For Ba2SrTi3O9 (Cmmm), we search for the strain along [100] under uniaxial stress that gives a transverse strain of 0.22 % within 0.04 %. The calculations use SevenNet-l3i5 in SevenNet. The available settings are -1.6, -0.8, +0.8 and +1.6 %, and no others.

The first run, at +1.6 %, gives -0.37 %. The value so far is too low. Since a crystal that is stretched in one direction usually shrinks across it, the next run moves to -0.8 %, which gives 0.20 %. This is close enough to the target of 0.22 %, which ends the search after two runs.